Matching a wanted change in volume per atom across point defects in crystals that contain molybdenum

The task: find one of 9 point defects in crystals that contain molybdenum whose change in volume per atom is -0.740 %, within 0.100 %. We calculate candidates one by one with PBE+D3(BJ) in the unnamed code. We already know the distance to the site's neighbours of every candidate from earlier calculations. Here they are.

```
candidate,crystal structure,defect,mean distance to neighbours (Å)
WMoSe2S2,P3m1,"As-doped, cell of 36 atoms",2.531
W2Mo2Se7S,Cm,12.5% V,2.470
W2Mo2Te5Se3,Pm,10% Sb,2.748
NbMo3Se8,P-6m2,"Sb-doped, cell of 48 atoms",2.736
WMoTe2Se2,P3m1,"Nb-doped, cell of 24 atoms",2.661
NbWMo2S8,Pm,"P-doped, cell of 36 atoms",2.421
Mo4TeSe4S3,Cm,"Br-doped, cell of 24 atoms",2.604
WMo3S8,Pmm2,"Sb-doped, cell of 24 atoms",2.770
WMoSe3S,P3m1,25% Bi,2.841
```

The choice follows a trend from earlier results for point defects in crystals that contain molybdenum: a larger distance to the site's neighbours mostly comes with a larger change in volume per atom.

First we calculate Sb-doped NbMo3Se8. We get 1.396 %. The result lies above the target. The next candidate needs a smaller distance to the site's neighbours. We take As-doped WMoSe2S2 (2.531 Å) and get -0.144 %. Fit a straight line to the last two results. The target sits at a distance to the site's neighbours of about 2.452 Å. W2Mo2Se7S with 12.5% V, with 2.470 Å, is the best match left and yields -0.679 %. So this crystal is the one we want. The search ends.